Problem: find the pressure for which the calculated volume per atom of TlGeN2 (P6_3/mmc) lies within 0.08 Å³ of 16.28 Å³. Method: PBEsol, in SIESTA. Only the following settings are available for runs: 0, 1.5, 3 and 6 GPa.

Starting at 0 GPa, we find 16.92 Å³.

Because pressure lowers the volume per atom, a result that is too high points toward 3 GPa. Running at 3 GPa, we obtain 15.96 Å³.

From a straight line through the last two points we estimate 2.0 GPa. The closest setting available is 1.5 GPa, giving 16.31 Å³.

That is within the tolerance, and the search is complete.

The following table gathers each run mentioned above, arranged in the order in which it was made.

| pressure (GPa) | volume per atom (Å³) |
|---|---|
| 0 | 16.92 |
| 3 | 15.96 |
| 1.5 | 16.31 |